## On the isotopically pure lattice thermal conductivity at 300 K of crystals that contain antimony and the search for a target value

We search 11 crystals that contain antimony for an isotopically pure lattice thermal conductivity at 300 K of 21.9 W/(m K), allowing a tolerance of 1.0 W/(m K). Each candidate is treated individually with the unnamed plane-wave code at the r2SCAN level.

For every candidate, the mean atomic mass is available beforehand and is summarized in the table.

| candidate | structure | mean atomic mass (u) |
|---|---|---|
| Ga3In2Sb5 | R3m | 104.8 |
| GaIn6Sb7 | R3m | 115.1 |
| GaIn2Sb3 | I-4m2 | 110.8 |
| In6Sb2AsP3 | P3m1 | 91.7 |
| Ga3SbP2 | P3m1 | 65.5 |
| In3Sb2P | Imm2 | 103.2 |
| Al2Ga3Sb5 | R3m | 87.2 |
| Al3Sb2P | Imm2 | 59.2 |
| In7Sb6As | R3m | 114.9 |
| Ga4Sb3As | Amm2 | 89.9 |
| Ga8Sb7P | F-43m | 90.1 |

For crystals that contain antimony, prior data suggest that the mean atomic mass and the isotopically pure lattice thermal conductivity at 300 K move in opposite directions: a higher mean atomic mass mostly coincides with a lower isotopically pure lattice thermal conductivity at 300 K. This relation is used to guide the search.

1. The search starts with Ga3In2Sb5, which gives 11.6 W/(m K).
2. This result is too low, so a crystal with a lower mean atomic mass is chosen next: Al2Ga3Sb5, with a mean atomic mass of 87.2 u. It gives 36.0 W/(m K).
3. From a straight line through the last two results, a mean atomic mass of about 97.4 u is expected to meet the target. The remaining candidate nearest to this is In6Sb2AsP3, at 91.7 u, giving 10.9 W/(m K).
4. A linear estimate places the target at a mean atomic mass of about 89.7 u. Among the candidates still available, Ga4Sb3As (89.9 u) lies nearest and returns 22.4 W/(m K).

Accordingly, this is the crystal in question, and the search ends here.